This search looks for the share of In replaced by Cd at which the gap between filled and empty levels of ScAlIn2N4 (P-42m) comes to 2.383 eV, within 0.100 eV, using HSE06 in the unnamed plane-wave code. A relaxation with PBE precedes these calculations and supplies the crystal structures. We can run calculations only at 0, 6.25, 12.5 and 25 %.

A first run at 6.25 % returns 0.474 eV.

This is too low, and one run does not show which way to move, so the second run goes to 0 %. It gives 2.428 eV.

With the result inside the tolerance around the target of 2.383 eV, the search finishes after two runs.